The aim is to find the strain along [1-100] under uniaxial stress for which NbWTe4 (P-6m2) has a volume per atom of 26.25 Å³, with a tolerance of 0.02 Å³. Each run is a calculation with rev-vdW-DF2 in VASP. Calculations are available only at the following settings: 0, +1, +2 and +3 %.

The search begins with a run at +1 %. The result is 26.12 Å³. We know that stretching a crystal usually gives it more volume. With the value too low, the next run uses +3 % and gives 26.39 Å³. Drawing a straight line through the last two results, we expect the target at about +2.0 %. The run at +2 %, the nearest setting we can use, gives 26.25 Å³. That is close enough to the target of 26.25 Å³, and the search ends after three runs.